**Screening crystals of three elements by minimum optical phonon frequency**

We calculate the minimum optical phonon frequency of 16 crystals of three elements one by one with PBE+D3(BJ) in Quantum ESPRESSO until one reaches 28.3 cm⁻¹ within 5.0 cm⁻¹. Earlier calculations give the bulk modulus for each candidate, as the table lists.

```
candidate         structure  bulk modulus (GPa)
Al2PN                   R3m              115.30
RbCdBr3    cubic perovskite               28.12
AlOF                   Pmmn               67.99
CdGeBr6                  R3               14.28
GaInS2                P-6m2               31.48
Mg2BrCl3               P3m1               22.16
GaInSe2                 R3m               28.67
BiBrO                P4/nmm               38.90
Zn2BrCl3               P3m1               24.95
Cs2HgSe             Heusler               14.93
AlClO                  Pmmn               47.76
Al2SeS                  R3m               32.28
LiInO2               P4/nmm              109.94
Sn3Se4S2                 R3               35.55
SnPbCl6                  R3               12.38
LaTeCl               P6_3mc               43.31
```

For crystals of three elements, earlier results show that the minimum optical phonon frequency mostly rises with the bulk modulus, with a higher bulk modulus giving a higher minimum optical phonon frequency. This steers the search. The first candidate is Zn2BrCl3, and its minimum optical phonon frequency comes out at 21.9 cm⁻¹. To bring the value up, we take GaInSe2, a crystal with a higher bulk modulus of 28.67 GPa. The result is 46.1 cm⁻¹. Too high. We therefore turn to RbCdBr3, whose bulk modulus is lower at 28.12 GPa, and obtain 29.8 cm⁻¹. The result identifies this crystal as the one sought, which completes the search.